## Screening crystals that contain hydrogen for a chosen effective electron mass

Here is a search problem. Which of these 8 crystals that contain hydrogen has an effective electron mass of 0.597 mₑ to within 0.010 mₑ? We answer it with VASP at the PBE+D4 level, one candidate after another. All crystal structures were first relaxed with PBEsol, and the calculations were then done on those structures.

For each candidate, the minimum direct gap is known from earlier calculations and is shown in the table.

```
candidate,structure,minimum direct gap (eV)
Na2HIO,Pnma,3.44
Na6HS2Cl,C2,2.75
Cu2HIO,Pnma,0.65
Li6HS2Cl,C2,3.94
Ag6HS2Cl,C2,1.43
Ag2HIO,Pnma,1.49
K6HS2Cl,C2,2.27
Cs2LiGaH4F2,C2/m,2.61
```

Among crystals that contain hydrogen, a larger minimum direct gap has mostly gone with a larger effective electron mass in earlier results, which tells us where to look. First up is Ag6HS2Cl, with a result of 0.319 mₑ. This is too low, so a crystal with a larger minimum direct gap is chosen next: Na2HIO, with a minimum direct gap of 3.44 eV. It gives 0.394 mₑ. Being below the target, the result points to a larger minimum direct gap. For Li6HS2Cl (minimum direct gap 3.94 eV), the calculation gave 0.604 mₑ. So this crystal is the one we were looking for.